### Finding the right biaxial strain in its plane for a target band gap of In4TeS3 (single layer)

Using HSEsol in VASP, we search for the biaxial strain in its plane that gives In4TeS3 (single layer) a band gap of 2.47 eV, within a tolerance of 0.01 eV. For the structures, we relied on a prior relaxation with PBE. Only the settings 0, +1, +2 and +3 % can actually be computed here.

A first run at +3 % comes out at 2.35 eV.

We started at the edge of the range and landed too low. From here the search can only go one way, so we try +1 %. This gives 2.43 eV.

Drawing a straight line through the last two results, we expect the target at about 0.0 %. At 0 %, the nearest setting we can use, the result is 2.47 eV.

This is within the tolerance, and no further runs are needed.

The table below lists all the runs described above, in the order they were made.

```json
[
  {"strain (%)": 3, "band gap (eV)": 2.35},
  {"strain (%)": 1, "band gap (eV)": 2.43},
  {"strain (%)": 0, "band gap (eV)": 2.47}
]
```